Among 13 crystals that contain copper, I wanted one with a longitudinal speed of sound of 4.0 km/s, to within 0.1 km/s. The longitudinal speed of sound was calculated with PET-OMat-S in UPET for one candidate at a time.

The volume per atom of each candidate is already known from earlier calculations, and I list it in the table below.

```
candidate    structure  volume per atom (Å³)
Al2NiCu2Ag3       Amm2                14.615
In4NiCu           I422                19.311
CuAuPd2           P3m1                15.231
GaCuS2           I-42d                19.107
SrTiCuH6         F-43m                11.736
Al2CoCu           P2_1                12.700
CoNi2Cu4Ir          Pm                11.876
Cu2PdSn         Pmn2_1                15.107
Cu2PbO3           Cmmm                14.039
CoCu2RhIr2        Pmm2                13.081
MgCu2SnTe4         I-4                30.677
Cu3BrCl2          Immm                17.582
NiCuSn3           P3m1                20.637
```

In earlier results for crystals that contain copper, the longitudinal speed of sound is mostly lower when the volume per atom is larger. This trend guides the choice. The search starts at In4NiCu, whose longitudinal speed of sound is 3.3 km/s. Below the target, so I went to a smaller volume per atom. CuAuPd2 (15.231 Å³) gives 4.0 km/s. This is the crystal I was looking for, so the search ends here.